# Choice of biaxial strain in the (0001) plane for a target band gap in BaTiO3 (R3m)

For BaTiO3 (R3m), the band gap is to be brought to 4.56 eV, within 0.01 eV, by choice of biaxial strain in the (0001) plane. Each run is a calculation with GLLB-SC in GPAW. The structures used here are those relaxed with PBE. Admissible settings: -1.6, -0.8, 0, +0.8 and +1.6 %. No intermediate values can be computed.

The search begins at 0 %, where the value is 4.67 eV. Too high. To find the direction, a second run follows at +0.8 %, with the result 4.70 eV.

Wrong direction. The next run, at −0.8 % on the other side, gives 4.62 eV. From the last two runs, a straight line puts the target near −2.00 %. Taking the closest setting, −1.6 %, gives 4.56 eV. This meets the target: at −1.6 %, the value is 4.56 eV. The search took four runs.

The table below collects every run described so far, in the sequence in which they were performed.

| strain (%) | band gap (eV) |
|---|---|
| 0 | 4.67 |
| 0.8 | 4.70 |
| −0.8 | 4.62 |
| −1.6 | 4.56 |